Problem: find one of 12 crystals of space group Cm with a density of 5.3 g/cm³, allowing 0.1 g/cm³. Calculations use PBEsol in VASP, one candidate at a time. The mean atomic mass is already known for each candidate:

```
candidate	mean atomic mass (u)
TiTa2PbSe8	104
Si5SnC4	31
BaSrZrHfO6	59
Al7BN8	19
LaTi2SbO6	45
Na2MgSnSe3S	57
Zn3CdTe4	102
Cd4Se3S	90
AlB3Sb2N2	41
Si2SnC2	40
Al3In3P2N4	45
YGa2N3	45
```

The choice is guided by a trend seen in earlier results for crystals of space group Cm: a higher mean atomic mass mostly comes with a higher density.

The first candidate is BaSrZrHfO6. Its density comes out as 7.0 g/cm³. The value exceeds the target, so the choice moves to a lower mean atomic mass. Al7BN8 (19 u) gives 3.3 g/cm³. A linear estimate based on the last two runs points to a mean atomic mass of about 41 u. AlB3Sb2N2, at 41 u, is the nearest remaining choice and gives 5.3 g/cm³. Since this agrees with the target 5.3 g/cm³, the crystal sought has been found.